**Crystals that contain nitrogen: screening by effective electron mass**

Among 8 crystals that contain nitrogen, the one with an effective electron mass of 0.13 mₑ, within 0.02 mₑ, is sought. Candidates are calculated one after another with r2SCAN, using VASP 6.6.1. Values of minimum direct gap from earlier calculations are available for all candidates and are given below.

```
candidate   structure  minimum direct gap (eV)
Sc4GaIn3N8         Pm                      1.7
AlB2PN2         I-4m2                      1.6
Ge3Sn3N8           C2                      1.1
SiGe5N8         F-43m                      2.5
YGaIn4N6           P3                      1.1
MgGe2SnN4          Cm                      1.8
Y7AlN8             Cm                      1.9
Sc2AlInN4       P-4m2                      2.2
```

For crystals that contain nitrogen, a larger minimum direct gap has in earlier results usually been accompanied by a larger effective electron mass. The next candidate was selected accordingly.

The first calculation, for SiGe5N8, yields an effective electron mass of 0.36 mₑ.

To lower the result, a candidate with a smaller minimum direct gap is selected: MgGe2SnN4 (1.8 eV), giving 0.61 mₑ.

For MgGe2SnN4, the value departs from the target against the expected trend. This shows that other factors besides the minimum direct gap play a part. The search continues. Since the result is too high, Ge3Sn3N8 is chosen next for its smaller minimum direct gap of 1.1 eV. Its calculated value is 0.14 mₑ.

As the result lies within the tolerance, the search ended with this crystal.